One candidate at a time, MACE-MPA-0 calculations in MACE give the substitution energy of 12 gold-doped crystals, with the aim of reaching 0.5 eV within 0.1 eV.

For each candidate, the distance to the site's neighbours is already known from earlier calculations and is given below.

| candidate | crystal structure | defect | mean distance to neighbours (Å) |
|---|---|---|---|
| Ta | bcc | Au-doped, cell of 32 atoms | 2.892 |
| PtRhW6 | P4/mmm | Au-doped, cell of 32 atoms | 2.840 |
| In2Ag | I4/mcm | Au-doped, cell of 24 atoms | 2.970 |
| FeNi3 | I4/mmm | Au-doped, cell of 32 atoms | 2.596 |
| Ni3C | R-3c | Au-doped, cell of 32 atoms | 2.116 |
| Al5Cu | Cmmm | Au-doped, cell of 36 atoms | 2.845 |
| AlCu3Pt4 | I4/mmm | Au-doped, cell of 32 atoms | 2.742 |
| Ag3Pt | Cu3Au type | Au-doped, cell of 32 atoms | 2.922 |
| TiPtSi2 | Pm | Au-doped, cell of 32 atoms | 2.743 |
| ZnSe | zinc blende | Au-doped, cell of 32 atoms | 2.613 |
| HfNi2 | cubic Laves | Au-doped, cell of 24 atoms | 2.558 |
| Al4NiPtIrRu | Pmmm | Au-doped, cell of 32 atoms | 2.829 |

Since earlier results for gold-doped crystals show that those with a larger distance to the site's neighbours mostly have a lower substitution energy, the distance to the site's neighbours of each candidate offered a guide to where its substitution energy would lie.

The first result is that of Au-doped Ni3C: 1.6 eV.

The result lies above the target. The next candidate therefore has a larger distance to the site's neighbours: Au-doped HfNi2, at 2.558 Å, which gives 0.5 eV.

The search ends here, as this crystal is the one that was looked for.